We look for the biaxial strain in the (110) plane at which MoB (I4_1/amd) has a density of 9.182 g/cm³, within 0.020 g/cm³, using PET-OMAD-S calculations in UPET. Calculations are available only at the following settings: -3.6, -2.4, -1.2 and 0 %.

We start at -1.2 % and obtain 8.876 g/cm³.

So far the result is too low. It is known that stretching a crystal usually lowers its density. The search therefore continues with -2.4 % and obtains 9.033 g/cm³.

Drawing a straight line through the last two results puts the target near -3.5 %. At the nearest setting, -3.6 %, the result is 9.191 g/cm³.

The search is complete, since the result now meets the target of 9.182 g/cm³ within the tolerance. It used three runs.